For NiPd4Pt3Si8 (Pm), which strain along [100] under uniaxial stress gives a transverse strain of -0.743 %? Within 0.100 % is close enough. Calculations with MACE-MPA-0 in MACE will tell. We can only run the calculations at -3, -1.5, +1.5 and +3 %.

We start at +1.5 %. The result is -0.517 %.

The result so far is too high. Physics gives a guide here: a crystal that is stretched in one direction usually shrinks across it. Following it, we choose +3 % and obtain -1.017 %.

The search ends without a match. Results for the neighbouring settings +1.5 % and +3 % bracket -0.743 %, but neither is close enough. We keep +1.5 %, which gives -0.517 %. A straight line between them meets the target near +2.2 %.